Picking one of the oxygen vacancies by its defect formation energy

The task is to find, among 10 oxygen vacancies, a crystal whose defect formation energy is 2.431 eV to within 0.100 eV. Each candidate is calculated in turn with rVV10, using the unnamed plane-wave code.

From earlier calculations we know the outward shift of the neighbours of each candidate, and these values are collected in the table that follows.

\begin{tabular}{lrrr}
\hline
candidate & crystal structure & defect & mean outward shift of neighbours (Å) \\
\hline
Cu2SO4 & Fddd & O vacancy, cell of 27 atoms & -0.29 \\
Bi2SeO5 & Aem2 & O vacancy (site 5 of 6), cell of 31 atoms & -0.23 \\
GeSnO2 & P4/nmm & O vacancy (next to 4 Ge), cell of 31 atoms & 0.00 \\
HgO & Pnma & O vacancy, cell of 31 atoms & -0.28 \\
PbO & Pbcm & O vacancy, cell of 31 atoms & -0.06 \\
Sn2O3 & C2/m & O vacancy (site 1 of 3), cell of 29 atoms & 0.08 \\
SnPbO2 & Pmm2 & O vacancy (next to 1 Pb and 3 Sn), cell of 23 atoms & -0.06 \\
WMoO6 & Pm & O vacancy (site 1 of 6), cell of 31 atoms & 0.44 \\
CrO3 & Ama2 & O vacancy (site 3 of 3), cell of 31 atoms & -0.47 \\
MoO3 & P2\_1/m & O vacancy (site 2 of 3), cell of 31 atoms & 0.01 \\
\hline
\end{tabular}

We can guide the search with a trend seen in earlier results for oxygen vacancies: where the outward shift of the neighbours is larger, the defect formation energy is mostly higher as well.

As a first candidate we take the O vacancy in GeSnO2, which gives 4.102 eV. Since we are above the target, the next candidate should have a smaller outward shift of the neighbours. We choose the O vacancy in Cu2SO4, whose outward shift of the neighbours is -0.29 Å, and get 2.498 eV. The search among the crystals is complete, since this one meets the target of 2.431 eV.